Using CP2K with PBE, we change the share of Te replaced by Se for WTe2 (single layer) until its lattice parameter b lies within 0.02 Å of 6.02 Å. Calculations are limited to the settings 0, 37.5, 50, 87.5 and 100 %.

The first run, at 100 %, gives 5.94 Å. Since the first run, at an extreme setting, came out too low, the search can only move in one direction. 87.5 % is next and yields 6.02 Å. That meets the target 6.02 Å within the tolerance. Search complete after two runs.